The density of VMoN2 (P-3m1) is to be brought to 8.073 g/cm³, within 0.030 g/cm³, by varying the biaxial strain in the (0001) plane. Each run is a PBEsol calculation in SIESTA. The accessible settings are limited to -2.4, -1.2, 0, +1.2 and +2.4 %.

The search starts at -2.4 %, which gives 8.211 g/cm³.

The result so far is too high. As stretching a crystal usually lowers its density, the search moves to 0 %, which yields 7.909 g/cm³.

A straight line through the last two runs reaches the target at about -1.3 %. The nearest available setting is -1.2 %, which gives 8.059 g/cm³.

The target 8.073 g/cm³ is met within the tolerance, and the search ends.